Matching a wanted shear modulus among crystals of three elements

There are 9 crystals of three elements to choose from. We want one with a shear modulus of 13.4 GPa, give or take 1.0 GPa. Each candidate is calculated in turn with r2SCAN in VASP 6.6.1.

Earlier calculations give the mean nearest-neighbour distance of each candidate. The table lists them.

```
candidate	structure	mean nearest-neighbour distance (Å)
Ta2VN3	R32	2.1688
MgHg3Te4	P-43m	2.8179
HfVF6	Fm-3m	1.9982
Cd2HgSe3	P3m1	2.6636
Sr3SbN	Pm-3m	2.8125
In4AsP3	I-42m	2.5675
GaInSb2	R3m	2.7058
HgCdTe2	P3m1	2.8424
In6SbAs5	P3m1	2.6568
```

For crystals of three elements, earlier results point one way. When the mean nearest-neighbour distance is larger, the shear modulus is mostly lower. That helps decide which candidate to try. The first candidate is Ta2VN3. Its shear modulus comes out at 248.3 GPa. That is too high. So the next crystal should have a larger mean nearest-neighbour distance. We pick HgCdTe2, with 2.8424 Å. It gives 13.5 GPa. That matches the target of 13.4 GPa. The search ends here, after two runs.